The band gap of Si2N2O (Cmc2_1) is to be brought to 5.2 eV, with a tolerance of 0.1 eV, by varying the pressure. All values are obtained from PBEsol calculations in VASP. It is assumed that runs are possible at 0, 4, 8 and 16 GPa and at no other settings.

The search is begun at 0 GPa, where 4.9 eV is found.

A result that is too low was obtained at the extreme setting used first. Hence only the settings on the remaining side need be considered. With 8 GPa, the value 5.4 eV is found.

A straight line through the last two runs reaches the target at about 4.8 GPa. The nearest available setting is 4 GPa, which gives 5.2 eV.

The result agrees with the target within the tolerance, so the search is stopped after three runs.